# Candidates with a given lattice thermal conductivity at 300 K from crystals of space group P3m1 that contain selenium

For 11 crystals of space group P3m1 that contain selenium, the question is which one has a lattice thermal conductivity at 300 K of 1.67 W/(m K), give or take 0.40 W/(m K). The lattice thermal conductivity at 300 K of each candidate is calculated in turn with PET-OMat-S in UPET. The mean atomic mass is already known for every candidate and is listed below.

```
candidate,mean atomic mass (u)
Cd5HgTe4Se2,119.2
Zn2Cd2Te3Se,102.2
Cd3HgTe2Se2,118.9
ZnCd5Se6,91.8
Zn5HgSe2S4,67.8
Mg2ZnCdSe4,67.8
BeCdSeS,58.1
Zn3Se2S,64.4
ZnCdSeS,72.2
MgCdSeS,61.9
Zn5CdSe2S4,60.5
```

Guided by earlier results for crystals of space group P3m1 that contain selenium, the search assumes that a higher mean atomic mass mostly means a lower lattice thermal conductivity at 300 K.

A first calculation for MgCdSeS yields a lattice thermal conductivity at 300 K of 9.63 W/(m K).

Since the value is above the target, a candidate with a higher mean atomic mass is chosen: Zn2Cd2Te3Se, at 102.2 u. Its result is 1.67 W/(m K).

Here the search is complete. This is the crystal that matches 1.67 W/(m K).